Among 9 crystals of space group F-43m, one is sought whose elastic constant C44 lies within 3.0 GPa of 34.1 GPa. Each candidate is calculated in turn with PBEsol in VASP 6.6.1. Values of mean nearest-neighbour distance from earlier calculations are given for all candidates in the table below.

| candidate | mean nearest-neighbour distance (Å) |
|---|---|
| Mg4SiPbO8 | 1.8954 |
| Na2GaIn | 3.0651 |
| Ag2AuGe | 2.8090 |
| TiAlCuPt | 2.6360 |
| MgIn4CdO8 | 2.1337 |
| Li2PtSb | 2.7179 |
| Li2CuGe | 2.5478 |
| CsRbPtI6 | 2.9607 |
| TiAl2Ru | 2.6394 |

Within crystals of space group F-43m, the mean nearest-neighbour distance and the elastic constant C44 have so far tended to move in opposite directions, those with a larger mean nearest-neighbour distance mostly having a lower elastic constant C44. This informs the selection.

First to be calculated is Na2GaIn, with 18.3 GPa. This is too low, so a crystal with a smaller mean nearest-neighbour distance is taken next: CsRbPtI6, with 2.9607 Å. It gives 8.0 GPa. Against the rule of thumb, CsRbPtI6 lies further from the target than before. The mean nearest-neighbour distance evidently does not decide the matter alone, and the search goes on. Since the value lies below the target, Li2PtSb is chosen for its smaller mean nearest-neighbour distance of 2.7179 Å. Its result is 62.9 GPa. Joining the two latest results by a straight line places the target near a mean nearest-neighbour distance of 2.8453 Å. Ag2AuGe, with 2.8090 Å, is the nearest remaining candidate and yields 35.3 GPa. This is the crystal that was sought, and the search ends.